At which strain along [1-100] under uniaxial stress does the volume per atom of Sn2PbS3 (P-3m1) come to 25.237 Å³, within 0.010 Å³? The search answers this with r2SCAN calculations in VASP 6.6.1. Calculations are available only at -2.25, -1.5, -0.75 and 0 %.

The search starts at -1.5 %. The result is 25.100 Å³.
A result that is too low calls for a change of setting. The change is chosen because stretching a crystal usually gives it more volume. -0.75 % is taken next. It yields 25.172 Å³.
A linear estimate from the last two runs puts the target near -0.07 %. The closest setting that can be used is 0 %. The run there gives 25.243 Å³.
This value is close enough to the target. The search is complete.